# Finding a wanted work function among films that contain zirconium

Among 13 films that contain zirconium, we look for a work function of 3.855 eV, with a tolerance of 0.080 eV. The work function is calculated with PBE in GPAW 26.7.0, one crystal after another.

Earlier calculations give the mean nearest-neighbour distance for every candidate, as listed here.

```
candidate      crystal structure                     film  mean nearest-neighbour distance (Å)
ZrCoBi(110)         half-Heusler                    6.6 Å                               2.6019
ZrTiGe2(010)                Amm2                    3.9 Å                               2.6877
ZrTaC2(110)               P4/mmm                    6.9 Å                               2.2333
ZrMoN2(11-20)              P-6m2                    3.7 Å                               2.0428
Zr3Te2S(110)                   –   8 Å, Te at the surface                               2.5963
ScZrRu2(110)                   –   9 Å, Zr at the surface                               2.7248
ZrMoTe8(100)                P422                   19.7 Å                               2.8657
ZrHfN2(110)               P4/mmm                    9.1 Å                               2.1977
ZrNbC2(11-20)               R-3m                    6.5 Å                               2.1161
ZrC(001)                       –   9 Å, Zr at the surface                               2.2996
ZrHf(11-20)                    –  10 Å, Hf at the surface                               3.0439
Zr2TiN3(001)              I4/mmm                    6.8 Å                               2.1740
Zr2CN(11-20)                R-3m                    8.2 Å                               2.2135
```

For films that contain zirconium, earlier results suggest that the mean nearest-neighbour distance and the work function tend to rise together. That helps in choosing which candidate to try. Our first choice is ZrTaC2(110), with a result of 3.304 eV. That falls short. A crystal with a larger mean nearest-neighbour distance is next, namely Zr3Te2S(110) at 2.5963 Å, giving 3.870 eV. So this is the crystal that matches the target of 3.855 eV, and the search ends.